The task was to identify which of 9 crystals of four elements has a formation energy of 0.15 eV/atom within 0.03 eV/atom. The formation energy was computed successively for individual candidates with optPBE-vdW in VASP. As a starting point, the table below lists the volume per atom of each candidate as obtained in earlier calculations.

| candidate | structure | volume per atom (Å³) |
|---|---|---|
| ZnAlSbSe | R3m | 27.428 |
| Zn2SiSnAs4 | I-4 | 24.615 |
| HfMoTe2S2 | P-6m2 | 23.361 |
| Ti2VSi4Ge2 | C222 | 14.568 |
| Zn2AlAgTe4 | I-42m | 30.876 |
| Zn2SiSnSb4 | I-4 | 30.963 |
| In2Cu2Te3S | C2 | 29.136 |
| Zn2SiSnBi4 | I-4 | 34.343 |
| LaAlAu2O4 | C2/m | 15.413 |

Among crystals of four elements, a larger volume per atom has mostly been found together with a higher formation energy in earlier results, and the selection of candidates was guided accordingly. The search started with In2Cu2Te3S, whose formation energy comes out as -0.33 eV/atom. Since the result is too low, Zn2SiSnSb4, whose volume per atom is larger at 30.963 Å³, was calculated next, giving -0.01 eV/atom. To raise the result, we selected a crystal with a larger volume per atom: Zn2SiSnBi4, at 34.343 Å³. Its calculation yields 0.14 eV/atom. With 0.14 eV/atom, Zn2SiSnBi4 meets the target of 0.15 eV/atom after three runs.